## MoSbP (Cmc2_1): setting the volume per atom with the biaxial strain in the (100) plane

At what biaxial strain in the (100) plane does the volume per atom of MoSbP (Cmc2_1) come to 17.581 Å³, within 0.030 Å³? Calculations with r2SCAN in VASP 6.6.1 answer this. The available settings are limited to -2.4, -1.6, -0.8 and 0 %.

Starting at 0 %, the result is 17.945 Å³. Our current value is too high, and stretching a crystal usually gives it more volume. The search therefore moves to −0.8 %, which gives 17.763 Å³. A linear estimate from the last two runs points to about −1.60 %. The nearest setting we can use is −1.6 %, and it gives 17.585 Å³. The result is close enough to the target, so we are done after three runs.